Which of 8 crystals of space group I-42d that contain sulfur has an elastic constant C44 of 9 GPa, within 1 GPa? Candidates are run in turn with PET-OMAD-S in UPET. Starting point: mean nearest-neighbour distance per candidate, from earlier calculations.

\begin{tabular}{lr}
\hline
candidate & mean nearest-neighbour distance (Å) \\
\hline
LiInS2 & 2.43 \\
CuInS2 & 2.33 \\
KGaS2 & 2.49 \\
LiAlS2 & 2.30 \\
LiBS2 & 2.05 \\
LiGaS2 & 2.31 \\
NaInS2 & 2.54 \\
RbInS2 & 2.67 \\
\hline
\end{tabular}

In earlier results for crystals of space group I-42d that contain sulfur, mean nearest-neighbour distances and elastic constants C44 mostly moved in opposite directions: a larger mean nearest-neighbour distance, a lower elastic constant C44. This trend guides the selection here.

LiBS2 is calculated first and gives 54 GPa. Since the result is above target, RbInS2 is chosen for its larger mean nearest-neighbour distance of 2.67 Å. It gives 9 GPa. This is the crystal that was looked for, and the search ends.